Matching a target maximum gap near the Fermi level within point defects in crystals that contain silicon

This entry searches 8 point defects in crystals that contain silicon for one whose maximum gap near the Fermi level is 1.53 eV to within 0.08 eV. Candidates are calculated one after another with r2SCAN, using the unnamed code. Earlier calculations give the distance to the site's neighbours of each candidate, as listed in the table below.

| candidate | crystal structure | defect | mean distance to neighbours (Å) |
|---|---|---|---|
| ZnSiP2 | I-42d | 10% Sn | 2.481 |
| Ag2HgSiTe2Se2 | C2 | Cu-doped, cell of 32 atoms | 2.564 |
| BeAg2SiS4 | I-4 | Sb-doped, cell of 40 atoms | 2.505 |
| Si3N4 | P6_3/m | 8.33% Nb | 1.966 |
| ZnAl6SiN8 | Pm | O-doped, cell of 32 atoms | 1.994 |
| MgSiN2 | Pna2_1 | V-doped, cell of 32 atoms | 1.868 |
| Bi2SiO5 | Cmc2_1 | H-doped, cell of 32 atoms | 1.499 |
| Si2N2O | Cmc2_1 | Mo-doped, cell of 60 atoms | 1.940 |

Among point defects in crystals that contain silicon, a larger distance to the site's neighbours has generally gone together with a smaller maximum gap near the Fermi level in earlier results, which helps to decide which candidate to try.

The crystal O-doped ZnAl6SiN8 comes first, and its maximum gap near the Fermi level turns out to be 3.79 eV.

As the result is too high, the search moves to a larger distance to the site's neighbours and takes Cu-doped Ag2HgSiTe2Se2 (2.564 Å), which comes out at 0.44 eV.

Following a straight line through the last two results, the target should lie at a distance to the site's neighbours of about 2.379 Å. The nearest candidate still available is ZnSiP2 with 10% Sn, with 2.481 Å, and it gives 1.58 eV.

With this the result falls inside the tolerance, which identifies the crystal that was looked for.